### Thickness of a film with (001) faces and the electron affinity of SnS2 (Fd-3m)

The task is to find the thickness of a film with (001) faces at which the electron affinity of SnS2 (Fd-3m) reaches 5.213 eV, within 0.020 eV. PBE calculations in PySCF 2.15.1 provide the answer. We can run calculations only at 5.3, 7.9, 10.6 and 13.2 Å.

The first run, at 13.2 Å, gives 5.354 eV.

The search opens at the extreme end of the range, and the result there is too high. That leaves settings on one side only. We run 10.6 Å next and obtain 5.289 eV.

That moves toward the target but falls short, so we continue to 5.3 Å and get 4.944 eV.

The target lies between the results at 5.3 Å and 10.6 Å, so the next run uses 7.9 Å, between them. It gives 5.207 eV.

This lies within the tolerance around the target of 5.213 eV, so the search stops after four runs.